Among 10 crystals that contain molybdenum, the one with a mean nearest-neighbour distance of 2.7317 Å, within 0.0200 Å, is sought. The mean nearest-neighbour distance is calculated for one candidate at a time, with MACE-MPA-0 in MACE 0.3.16. Known values of mean atomic mass are given for all candidates in the following table.

```json
[
  {"candidate": "Mo5SiB2", "structure": "I4/mcm", "mean atomic mass (u)": 66.2},
  {"candidate": "AlNiRuMo", "structure": "P4mm", "mean atomic mass (u)": 70.7},
  {"candidate": "Zn2MoSiO7", "structure": "Cm", "mean atomic mass (u)": 33.3},
  {"candidate": "Al2Mo", "structure": "I4/mmm", "mean atomic mass (u)": 50.0},
  {"candidate": "WMo", "structure": "CsCl type", "mean atomic mass (u)": 139.9},
  {"candidate": "TaCrMoC3", "structure": "P3m1", "mean atomic mass (u)": 60.8},
  {"candidate": "MoSiGe", "structure": "Fdd2", "mean atomic mass (u)": 65.6},
  {"candidate": "Hf2Mo2CN3", "structure": "P3m1", "mean atomic mass (u)": 75.4},
  {"candidate": "InMo4S8", "structure": "F-43m", "mean atomic mass (u)": 58.1},
  {"candidate": "Cr2Mo2CN3", "structure": "P-6m2", "mean atomic mass (u)": 43.7}
]
```

The choice is guided by earlier results for crystals that contain molybdenum. In these, a higher mean atomic mass mostly went with a larger mean nearest-neighbour distance.

The first candidate is Mo5SiB2. Its mean nearest-neighbour distance comes out as 2.2943 Å.

The result is too low. A higher mean atomic mass is therefore sought. Hf2Mo2CN3 is chosen (75.4 u), and it gives 2.2238 Å.

Against the rule of thumb, Hf2Mo2CN3 led away from the target. Clearly, the mean atomic mass does not decide everything. Further candidates are tried. Since the value is below the target, a candidate with a higher mean atomic mass follows: WMo, at 139.9 u. Result: 2.7403 Å.

This crystal is accordingly the one looked for, and no further crystals are examined.